Calculations with MACE-MPA-0 in MACE, carried out for one candidate at a time, are used to find which of 13 crystals that contain gold has a Debye temperature of 183.61 K within 5.00 K.

Each candidate's mean nearest-neighbour distance has been determined in earlier calculations. The values are as follows.

```
candidate   structure  mean nearest-neighbour distance (Å)
AgAu2Sn3        P-6m2                               2.8652
CoAuSn8          C222                               2.7201
InAu2          I4/mmm                               2.8386
GaAuSe2           R3m                               2.4956
BaAu2SnO4       P-3m1                               2.1110
Ba3Au2O6       I4/mmm                               2.3002
CoNi2AuGe4         Pm                               2.3921
Be4InAu3           R3                               2.4338
AlGa3Au2        Pn-3m                               2.6672
LiAu2Pt          P2/m                               2.7797
InCuAu2Sn4       P2/m                               2.7806
AuPO2            R-3m                               2.0851
AuBiP2O7           C2                               1.6685
```

The choice of candidates rests on a trend seen in earlier results for crystals that contain gold, where a larger mean nearest-neighbour distance mostly comes with a lower Debye temperature.

Calculated first, InAu2 has a Debye temperature of 132.69 K.

This is too low, so a crystal with a smaller mean nearest-neighbour distance is taken next: GaAuSe2, whose mean nearest-neighbour distance is 2.4956 Å. It gives 125.17 K.

Contrary to the guide, the result for GaAuSe2 lies further from the target. The mean nearest-neighbour distance alone does not decide the outcome, so the search proceeds. Since the result is too low, BaAu2SnO4 is chosen next for its smaller mean nearest-neighbour distance (2.1110 Å). Its calculation yields 185.12 K.

The result matches the target of 183.61 K within the tolerance, so this is the crystal that was looked for.